## Finding the strain along [100] under uniaxial stress that sets the mean nearest-neighbour distance of MnZnCd2Te4 (Cm)

The mean nearest-neighbour distance of MnZnCd2Te4 (Cm) should come to 2.706 Å, give or take 0.001 Å. We vary the strain along [100] under uniaxial stress and compute the mean nearest-neighbour distance with PBEsol in VASP. Calculations exist for 0, +1, +2 and +3 % and for no other settings.

First run: 0 %, giving 2.690 Å. The current value is too low, and stretching a crystal usually moves its atoms apart. We therefore try +1 % and get 2.695 Å. A linear estimate from the last two runs points to about +3.2 %. We run the nearest setting, +3 %, and get 2.706 Å. The result meets the tolerance. We stop here.